**Selection among crystals that contain yttrium by density**

Which of the 16 crystals that contain yttrium has a density of 2.55 g/cm³, to within 0.10 g/cm³? Calculations with r2SCAN in the unnamed plane-wave code answer this, taking one candidate at a time.

The following table gives the known mean atomic mass of all candidates.

```json
[
  {"candidate": "Y2TaAs3O", "structure": "Immm", "mean atomic mass (u)": 85.65},
  {"candidate": "YC2", "structure": "I4/mmm", "mean atomic mass (u)": 37.64},
  {"candidate": "Y2ScInN4", "structure": "Cm", "mean atomic mass (u)": 49.20},
  {"candidate": "Lu2YN3", "structure": "Immm", "mean atomic mass (u)": 80.14},
  {"candidate": "Y4Cu4Se3SO4", "structure": "I4mm", "mean atomic mass (u)": 58.92},
  {"candidate": "YTaO4", "structure": "P2/c", "mean atomic mass (u)": 55.64},
  {"candidate": "YInSiGeO7", "structure": "P1", "mean atomic mass (u)": 37.86},
  {"candidate": "La2Y2O", "structure": "P4/mmm", "mean atomic mass (u)": 94.33},
  {"candidate": "Y3AlN4", "structure": "Pm", "mean atomic mass (u)": 43.72},
  {"candidate": "Y3Ga2InN6", "structure": "P3m1", "mean atomic mass (u)": 50.42},
  {"candidate": "LiYS2", "structure": "I-42d", "mean atomic mass (u)": 39.99},
  {"candidate": "Lu2Y2O", "structure": "P4/mmm", "mean atomic mass (u)": 108.75},
  {"candidate": "YSc7In4N12", "structure": "I4mm", "mean atomic mass (u)": 42.96},
  {"candidate": "LaY2ScO6", "structure": "P3m1", "mean atomic mass (u)": 45.77},
  {"candidate": "NaYO2", "structure": "R-3m", "mean atomic mass (u)": 35.97},
  {"candidate": "Y2Hf2O7", "structure": "Fd-3m", "mean atomic mass (u)": 58.80}
]
```

Among crystals that contain yttrium, a higher mean atomic mass has in earlier results mostly gone with a higher density. The choice of candidates follows this rule. Calculation begins with Lu2Y2O, which gives 7.71 g/cm³. The value is above the target, which calls for a lower mean atomic mass. LiYS2, at 39.99 u, gives 2.60 g/cm³. With this result the crystal matches the target of 2.55 g/cm³ within the tolerance, and the search stops.